Runs with HSE06 in VASP are used to pin down the biaxial strain in the (001) plane at which the band gap of TiTaO4 (P-42_1m) equals 1.747 eV, to within 0.007 eV. Before these calculations, all structures were relaxed with r2SCAN. The set-up allows -2.25, -1.5, -0.75 and 0 % only, so any answer has to come from one of these.

A first calculation at 0 % comes out at 1.707 eV. Value too low on the first run, at the limit of the range. With only one side left to try, −0.75 % is the obvious next step. It returns 1.746 eV. That is within the tolerance of the target, so the search stops here after two runs.